Search for the strain along [0001] under uniaxial stress that gives AlGaSbAs (R3m) the wanted transverse strain

Calculations with PET-OMat-S (UPET) were used to establish which strain along [0001] under uniaxial stress brings the transverse strain of AlGaSbAs (R3m) to -0.180 %, with a tolerance of 0.040 %. Only the settings -2, -1, +1 and +2 % were accessible in the calculations.

The search begins at +2 %, where the result is -0.374 %. Because a crystal that is stretched in one direction usually shrinks across it, a result that is too low points to +1 % as the next setting. That run gives -0.193 %. Since this is within the tolerance, no further runs are needed, and the search is complete after two runs.